Among 10 crystals of space group Fm-3m, I looked for one with a band gap of 3.346 eV to within 0.100 eV. The calculations were done with LDA in Elk 10.4.9, one candidate at a time. I should mention that the geometries were relaxed with PBEsol before these calculations were done.

Here are the candidates with their mean atomic masses, which are known in advance:

| candidate | mean atomic mass (u) |
|---|---|
| AlRu3 | 82.55 |
| LaMg3 | 52.96 |
| K2LaAgCl6 | 53.77 |
| Tl2SnCl6 | 82.24 |
| LaAg3 | 115.63 |
| Ba2YTaO6 | 64.05 |
| Ba2TaRuO6 | 65.27 |
| AlAg3 | 87.65 |
| Na2LiTlF6 | 37.13 |
| Rb2SnCl6 | 55.82 |

Among crystals of space group Fm-3m, a higher mean atomic mass has mostly gone with a smaller band gap in earlier results. That helped decide which candidate to try.

First came AlRu3. Its band gap came out at 0.000 eV. Too low, so the search moved to a lower mean atomic mass. The next candidate, LaMg3 with 52.96 u, gave 0.000 eV. That is too low, so the next candidate has a lower mean atomic mass: Na2LiTlF6, with 37.13 u. It gave 3.295 eV. With 3.295 eV, Na2LiTlF6 meets the target of 3.346 eV. In all, this took three runs.